### Finding a crystal with the right formation energy among crystals of space group C2/m

We have 13 crystals of space group C2/m and want the one whose formation energy is -0.4567 eV/atom, within 0.1000 eV/atom. Each candidate gets its own SevenNet-0 calculation in SevenNet, one after another.

From earlier calculations we already know the mean nearest-neighbour distance of each candidate, which is listed here:

```
candidate,mean nearest-neighbour distance (Å)
Cu5Pt,2.5366
TaAlO4,1.8812
Al5NiCu4,2.4395
InAg3Bi2O6,2.1589
Pb6S5O,2.7970
Nb2W3,2.7298
GaBSb2,2.6160
Hf3GeO8,1.9977
Rb2CuAuO2,2.2066
NaSc2CuO4,1.9919
Zr2Hf3N5,2.2529
Ba2BiSbS6,2.6936
Y4PClO4,2.3708
```

Earlier results for crystals of space group C2/m show that a larger mean nearest-neighbour distance mostly goes with a higher formation energy, and we use that to pick the next candidate.

1. Our first pick is GaBSb2. It comes out at 0.3547 eV/atom.
2. The value lies above the target. A crystal with a smaller mean nearest-neighbour distance should help, so Al5NiCu4 (2.4395 Å) is next, giving -0.3169 eV/atom.
3. A straight line through the last two results puts the target at a mean nearest-neighbour distance of about 2.4028 Å. Among the candidates left, Y4PClO4 comes nearest with 2.3708 Å, and it gives -2.9610 eV/atom.

Let me sum up where we are. The rule behind the search, together with the results in hand, narrows the mean nearest-neighbour distance of the crystal we need to the range from 2.3708 Å to 2.4395 Å. None of the remaining untried candidates sits inside it, so the search stops here. The closest value we saw was -0.3169 eV/atom, and it belongs to Al5NiCu4.